My question here is simple: what biaxial strain in the (010) plane brings the density of ZrCu (Cm) to 7.107 g/cm³, give or take 0.020 g/cm³? To find out, I ran PBE calculations in the unnamed code. Only the following settings could be computed: -3, -1.5, 0, +1.5 and +3 %.

The first calculation, at 0 %, comes out at 7.302 g/cm³.

So far the value was too high. It is well established that stretching a crystal usually lowers its density, so the next setting to try was +3 %, and it gave 7.108 g/cm³. With 7.108 g/cm³ at +3 %, I have reached 7.107 g/cm³ within the tolerance, after two runs.